The search is for one of 15 germanium-doped crystals that contain silicon with a substitution energy of 0.75 eV, give or take 0.10 eV. Each candidate is calculated in turn with PBEsol in the unnamed plane-wave code.

Earlier calculations already give the change in volume per atom of each candidate, as listed below.

```
candidate   crystal structure                      defect  change in volume (%)
CdCu2SiS4              Pmn2_1  Ge-doped, cell of 32 atoms                   0.9
MoSi2                  I4/mmm  Ge-doped, cell of 27 atoms                   0.7
Mo5Si3                 I4/mcm  Ge-doped, cell of 48 atoms                   0.3
BaSi2                  P4_332  Ge-doped, cell of 48 atoms                   0.3
CoSi2                fluorite  Ge-doped, cell of 24 atoms                   3.9
Si2CN4                   Aea2  Ge-doped, cell of 28 atoms                  -2.5
Hf3Si2                 P4/mbm  Ge-doped, cell of 30 atoms                   0.4
ZrHfTi2Si4                P-1  Ge-doped, cell of 32 atoms                   0.4
Co3RuSi4                   R3  Ge-doped, cell of 32 atoms                   0.7
Fe5SiB2                I4/mcm  Ge-doped, cell of 32 atoms                   1.0
ZnCu2SiS4              Pmn2_1  Ge-doped, cell of 32 atoms                   0.9
NiPdSi                   Amm2  Ge-doped, cell of 27 atoms                   0.7
Sr3SiO                   Pnma  Ge-doped, cell of 40 atoms                   0.1
Nb2Si3C5                 P3m1  Ge-doped, cell of 40 atoms                   2.5
SiC                      P3m1  Ge-doped, cell of 70 atoms                   2.2
```

Previous results give us a rule of thumb for germanium-doped crystals that contain silicon. When their change in volume per atom is larger, their substitution energy is mostly higher too, and this guides the choice.

1. The first candidate is Ge-doped ZrHfTi2Si4, with a substitution energy of 0.30 eV.
2. The value lies below the target. A crystal with a larger change in volume per atom should help, so Ge-doped CdCu2SiS4 (0.9 %) is next, giving 0.91 eV.
3. The value lies above the target. A crystal with a smaller change in volume per atom should help, so Ge-doped MoSi2 (0.7 %) is next, giving 0.67 eV.

This is the crystal we were looking for.